Search among 12 films with (010) faces for an ionisation energy of 5.2 eV, tolerance 0.1 eV. Method: HSE06@PBE in GPAW, one candidate per run. The input structures had already been relaxed using r2SCAN.

The table lists the band gap for each candidate, from earlier calculations.

```
candidate         crystal structure              film  band gap (eV)
AlGa2As2P(010)                 Imm2             7.9 Å          1.775
KClO3(010)                   P2_1/m            11.2 Å          6.901
InAgS2(010)                  Pna2_1            12.3 Å          2.069
Al2GaAs3(010)                  Imm2            12.2 Å          1.685
Mg2Zn4Te3S3(010)                 Cm            18.5 Å          2.167
Si4GeSn(010)                   Imm2  18.0 Å, H-capped          0.928
HgP4(010)                    P2_1/c            13.0 Å          1.028
Ag4TeSe(010)                     Pc             8.7 Å          1.121
PbSnS2(010)                    Amm2             8.1 Å          1.721
MgZnO2(010)                  Pmc2_1            11.2 Å          3.512
SnSiO4(010)                    Cmmm            12.9 Å          3.418
In3AsP2(010)                   Imm2             6.3 Å          1.042
```

The choice follows a trend seen in earlier results. For films with (010) faces, those with a larger band gap mostly have a higher ionisation energy.

Start: AlGa2As2P(010), with an ionisation energy of 5.6 eV. Too high. We choose Ag4TeSe(010), with a smaller band gap of 1.121 eV. It gives 5.4 eV. Too high, so we look for a smaller band gap. Si4GeSn(010) has 0.928 eV. It gives 4.4 eV. The value falls short. A crystal with a larger band gap should help. In3AsP2(010), at 1.042 eV, gives 5.4 eV. Above target. Next candidate: HgP4(010), whose band gap is smaller at 1.028 eV. Result: 5.2 eV. This crystal fits the target 5.2 eV. The search ends here, after five runs.